The band gap of crystals of 5 elements and the choice of a crystal

The task is to find which of 8 crystals of 5 elements has a band gap of 4.658 eV, within 0.200 eV. The band gap is calculated with AM05 in SIESTA, one candidate at a time. The structures used here are not relaxed with the present method but had been relaxed earlier with PBEsol.

What we know in advance is the mean atomic mass of each candidate, shown in the table below.

```
candidate,structure,mean atomic mass (u)
Na2GaH4ClO4,P4/nmm,18.27
HfTiNbGeO8,P222,43.32
LaYCo4Au4As4,Pm,110.79
BaAlGaBr2O3,P-62c,55.23
Na2InH4ClO4,P4/nmm,22.02
Na2AlH4ClO4,P4/nmm,14.70
MgHf2CdFe4Re4,P1,121.83
Na2BH4ClO4,P4/nmm,13.36
```

In earlier results for crystals of 5 elements, the crystals whose mean atomic mass is higher mostly have a band gap that is smaller. This trend guides the choice.

1. For LaYCo4Au4As4, the first candidate, the calculation gives a band gap of 0.000 eV.
2. The result lies below the target. We therefore turn to a crystal with a lower mean atomic mass, namely Na2GaH4ClO4 (18.27 u), and obtain 4.279 eV.
3. This is too low, so the next candidate should have a lower mean atomic mass: Na2BH4ClO4, with a mean atomic mass of 13.36 u. It gives 4.844 eV.

This crystal satisfies the search, which ends here after three runs.